The question was at which share of Ca replaced by Mg the volume per atom of CaF2 (fluorite) comes to 12.6 Å³, within 0.2 Å³. I answered it by calculations with PBEsol in Quantum ESPRESSO 7.5. Runs are possible only at the following settings: 0, 25, 50, 75 and 100 %.

A first run at 50 % gave a value of 11.7 Å³. Since the value was too low and the direction was not yet known, I made a second run at 75 %, obtaining 10.9 Å³. Drawing a straight line through the last two results, one arrives at about 22 %. The closest setting available is 25 %, and it gave 12.5 Å³. As this is within the tolerance, no further runs were needed. The search took three runs in total.